**Search over biaxial strain in the (001) plane for the mean nearest-neighbour distance of GaSb (zinc blende)**

At which biaxial strain in the (001) plane does GaSb (zinc blende) reach a mean nearest-neighbour distance of 2.7110 Å, within 0.0020 Å? Runs with MACE-MPA-0 in MACE answer this. Only 0, +1.5, +3 and +4.5 % are open for calculation.

The first calculation, at +1.5 %, returns 2.6979 Å.

As stretching a crystal usually moves its atoms apart, a value that is too low calls for a step toward +3 %. That run gives 2.7101 Å. This result is close enough to 2.7110 Å, and the search ends.